A formation energy of -0.421 eV/atom, within 0.080 eV/atom, is the target for a search among 9 crystals of space group Cmmm. The calculations use PBE in Quantum ESPRESSO 7.5, one candidate after another.

The mean atomic mass of the candidates, known in advance, is listed below.

| candidate | mean atomic mass (u) |
|---|---|
| IrSnO4 | 62.5 |
| NiAg7 | 101.7 |
| VBrN | 48.3 |
| BiSbN2Cl2 | 71.6 |
| Mg5ZnS6 | 31.6 |
| MgPdF4 | 34.5 |
| Cr3MoO8 | 31.7 |
| MnGeO4 | 31.9 |
| RhIrO4 | 59.9 |

The search is guided by a trend seen in earlier results for crystals of space group Cmmm: where the mean atomic mass is higher, the formation energy is mostly higher as well.

The first candidate is BiSbN2Cl2, with a formation energy of 0.273 eV/atom. This is too high, so the next candidate has a lower mean atomic mass: VBrN, at 48.3 u. It gives -0.397 eV/atom. This is the crystal that was looked for, and the search stops here.